Calculations with PBEsol in VASP are used to determine the biaxial strain in the (110) plane at which Ca2AuAs (Heusler) has a density of 6.402 g/cm³, within 0.030 g/cm³. Runs can be carried out at -3, -1.5, 0, +1.5 and +3 %, and at no other settings.

At +1.5 %, the initial calculation yields 6.275 g/cm³. It is known that stretching a crystal usually lowers its density. With the current value too low, the search therefore continues at -1.5 %, where the result is 6.525 g/cm³. A straight line through the last two runs reaches the target at about 0.0 %. The nearest available setting is 0 %, which gives 6.397 g/cm³. The result is close enough to the target value of 6.402 g/cm³, so the search ends after three runs.